A target volume per atom among crystals that contain magnesium

This search covers 10 crystals that contain magnesium. The goal is a volume per atom of 25.53 Å³, within 0.90 Å³. Each candidate is calculated in turn with r2SCAN in VASP. The table below gives the known mean atomic mass of every candidate.

```
candidate	mean atomic mass (u)
MgScTaAs (Pmmn)	81
MgAl2 (I4/mmm)	26
Mg3Zn3Se4S2 (P-4m2)	54
MgCu2O3 (Pmmn)	33
MgBeHg2Te4 (P3m1)	118
MgSnB2O6 (R-3)	26
MgZr (R-3m)	58
Mg2Cd4Te5S (Cm)	97
MgGeSb2 (I-42d)	85
Mg2AuGe (F-43m)	80
```

For crystals that contain magnesium, earlier data link mean atomic mass and volume per atom. A higher mean atomic mass mostly comes with a larger volume per atom. The search follows this link.

The search starts with MgScTaAs. The result is 20.68 Å³.

The last result is too low. A higher mean atomic mass should help, so Mg2Cd4Te5S (97 u) is calculated. It gives 32.69 Å³.

A straight line through the last two results puts the target at a mean atomic mass of about 87 u. Of the crystals left, MgGeSb2 comes nearest, with 85 u. It gives 31.44 Å³.

Result: none found. The mean atomic mass sought lies between 81 u and 85 u, judging by the search rule and the data gathered. Every candidate inside that window has already been tried. The best result belongs to MgScTaAs, at 20.68 Å³.